## Picking out one of the crystals that contain selenium by its effective hole mass

The aim is to find, among 9 crystals that contain selenium, a crystal whose effective hole mass is 0.351 mₑ to within 0.010 mₑ. Each candidate is calculated in turn with GLLB-SC using GPAW. The geometries used here come from an earlier relaxation with r2SCAN. The table below lists the minimum direct gap for each candidate, taken from earlier calculations.

| candidate | minimum direct gap (eV) |
|---|---|
| MgSnTeSe (P3m1) | 0.8 |
| Mg3Hg3SeS5 (P3m1) | 0.9 |
| Ge2Sn6Te2Se5S (Pm) | 1.4 |
| GaInCdSe4 (I-4) | 2.2 |
| BeCd5SeS5 (Cm) | 2.4 |
| BeCd2SeS2 (P3m1) | 2.0 |
| ZnHgSeS (P3m1) | 0.9 |
| Cd6Te3Se2S (P3m1) | 0.7 |
| MgTiSe3 (R-3) | 1.3 |

Among crystals that contain selenium, earlier results indicate that a larger minimum direct gap usually goes with a larger effective hole mass. That trend is used to guide the search.

First up is MgSnTeSe, with a result of 0.184 mₑ. That is too low, so the next candidate should have a minimum direct gap that is larger: Ge2Sn6Te2Se5S, with 1.4 eV. It gives 0.535 mₑ. A linear estimate from the last two results points to a minimum direct gap of roughly 1.1 eV. The nearest remaining crystal is MgTiSe3 (1.3 eV), and its result is 0.388 mₑ. Being too high, this calls for a candidate with a minimum direct gap that is smaller. Mg3Hg3SeS5, at 0.9 eV, gives 0.351 mₑ. This is the crystal we were looking for, so the search stops here.